Calculations with G0W0@PBE in ABINIT 10.8.3 were used to find the pressure at which ScAlN2 (P3m1) has a minimum direct gap of 4.495 eV, within 0.010 eV. All structures used here had first been relaxed with PBE. Calculations are restricted to the settings 0, 3, 6 and 9 GPa, and no others can be run.

The search was started at 0 GPa, where 4.316 eV was obtained. Since the first run already used an extreme setting and its value came out too low, the search could only continue in one direction. The next run was made at 3 GPa, which gave 4.417 eV. A linear estimate from the last two runs puts the target at about 5.3 GPa, so the nearest setting available, 6 GPa, was used next. It gave 4.495 eV. This lies within the tolerance, and the search was stopped after three runs.